The target is a transverse speed of sound of 1.80 km/s for Na2Te (antifluorite), with a tolerance of 0.01 km/s. The pressure is varied between runs, each calculated with PBEsol in Quantum ESPRESSO. At settings other than 0, 2, 4 and 6 GPa, no runs could be done.

A first run is made at 0 GPa. It gives 1.94 km/s. The value from the first run is too high, and that run used the extreme setting. Accordingly, the search continues on the one remaining side with 4 GPa, which gives 1.83 km/s. A straight line through the last two runs reaches the target at about 5.1 GPa. The nearest available setting is 6 GPa, which gives 1.76 km/s. The target of 1.80 km/s falls between the results for 4 GPa and 6 GPa, two adjacent settings, and outside the tolerance of both. The result for 4 GPa, 1.83 km/s, is the closer. Connecting the two results by a straight line gives about 4.9 GPa as the point where the target is reached.